The aim here is to find the biaxial strain in the (001) plane at which AlGaSe2 (I4/mcm) has a density of 4.49 g/cm³, give or take 0.01 g/cm³. Each run uses SCAN+rVV10 in VASP. Runs can be done only at 0, +0.5, +1 and +1.5 %, and at no other settings.

The search opens with a run at +1 %. The result is 4.46 g/cm³.

The current value is too low. It is known that stretching a crystal usually lowers its density, so +0.5 % is the sensible next setting. It gives 4.49 g/cm³. This result is within tolerance, and the search is done.